Using PBEsol in VASP, we will search for the share of Te replaced by Se at which the mean nearest-neighbour distance of Te (P3_121) comes to 2.8998 Å, allowing a deviation of 0.0200 Å. In this tutorial, the only settings we can run are 0, 16.7, 50, 83.3 and 100 %.

Our first try is at 83.3 %, and it gives 2.4874 Å.

The value is too low. To learn which way to move, we need a second point, so we run at 16.7 % and get 2.8014 Å.

The last step went the right way but not far enough, so we go further, to 0 %. This gives 2.9120 Å.

Since this lies within the tolerance, no further runs are needed.